At which biaxial strain in the (0001) plane does the band gap of GaN (wurtzite) reach 1.64 eV, within 0.01 eV? Calculations with PBEsol in the unnamed code can answer this. Runs were possible at a fixed set of settings only. These were -2, -1, 0, +1 and +2 %.

The first run is at 0 %. It gives 1.88 eV. That is too high. One run does not show which way to go, so we try -1 %. It gives 1.91 eV. That step went the wrong way. So we try +1 %, on the other side. It gives 1.78 eV. A linear estimate from the last two results points to about +3.2 %. We run the closest setting, +2 %, and get 1.64 eV. The value is within the tolerance. No further runs are needed.